The question here is which strain along [010] under uniaxial stress gives Ni2Pt2Si3Ge (Pm) a volume per atom of 14.252 Å³, within 0.005 Å³. We calculate the volume per atom with PBE, using VASP. Only the settings -1.6, -0.8, 0, +0.8 and +1.6 % are open to us for calculations.

The first run, at 0 %, gives 14.282 Å³. The current value is too high, and stretching a crystal usually gives it more volume. The next setting is therefore −0.8 %. It returns 14.255 Å³. This lies within the tolerance of the target, so the search ends after two runs.